# Search among crystals that contain cadmium for a given band gap

Using PBE in GPAW, the band gap is calculated for candidates from 15 crystals that contain cadmium in turn until one lies within 0.060 eV of 3.531 eV.

Known values of mean atomic mass for all candidates are listed here.

\begin{tabular}{lr}
\hline
candidate & mean atomic mass (u) \\
\hline
CdSnTeSe (C2) & 109.42 \\
Sc2Cd2P2C (P-6m2) & 55.53 \\
Cd2AgRh (Heusler) & 108.90 \\
MgAl4CdO8 (F-43m) & 26.62 \\
Mg2CdSnO4 (P4mm) & 42.97 \\
GaCdS2Cl (P2/m) & 56.34 \\
CdSiO3 (R32) & 37.70 \\
Li2Cd4AuPt (R3m) & 106.95 \\
Sr4Cd4Pb3Te3 (Cm) & 128.89 \\
ZnCdTe2 (P-4m2) & 108.25 \\
Li2Cd4CuAu (R3m) & 90.50 \\
ZnCd3Se4 (Cm) & 89.81 \\
ZnCd2HgSe3S (Pm) & 94.97 \\
Zn3Cd5Se8 (Cm) & 86.87 \\
Zn2Cd2HgS5 (Cm) & 71.65 \\
\hline
\end{tabular}

The candidates are crystals that contain cadmium. For such crystals that contain cadmium, earlier results link a higher mean atomic mass with a smaller band gap in most cases. The choice relies on this link. The first calculation, for GaCdS2Cl, yields a band gap of 0.696 eV. The value falls short of the target, so the search moves to a lower mean atomic mass. MgAl4CdO8, at 26.62 u, gives 3.491 eV. This is within the tolerance. The search ends after two runs with this crystal.